Screening crystals that contain chromium for a chosen value of volume per atom

Among 10 crystals that contain chromium, I searched for one with a volume per atom of 12.34 Å³, to within 0.30 Å³, calculating candidates one by one with PBE+U in VASP.

I already have the mean atomic mass for all candidates, as follows.

```
candidate    structure  mean atomic mass (u)
V3CrCuO10         C2/m                 28.56
KCrSiO4           P2_1                 26.17
CrAgAs2O7           C2                 38.34
Ho2Cr2O7        I4_1/a                 49.62
Cs2Cr2Sb2O7       C2/m                 55.79
MgCr3Ni4O12       Im-3                 30.35
Mg4CrInO7     P6_3/mmc                 28.93
Ba3CrO4F        I4/mcm                 60.78
Na7Cr5O12         C2/m                 25.54
VCrTlO5         Pmn2_1                 48.41
```

Among crystals that contain chromium, a higher mean atomic mass has mostly gone with a larger volume per atom in earlier results, so I let that guide which candidate to try.

For Na7Cr5O12, the first candidate, I get 10.90 Å³. That is too low, so I take a crystal with a higher mean atomic mass: Mg4CrInO7, with 28.93 u. It gives 12.25 Å³. The result for Mg4CrInO7 is 12.25 Å³, which meets the target. In total I made two runs.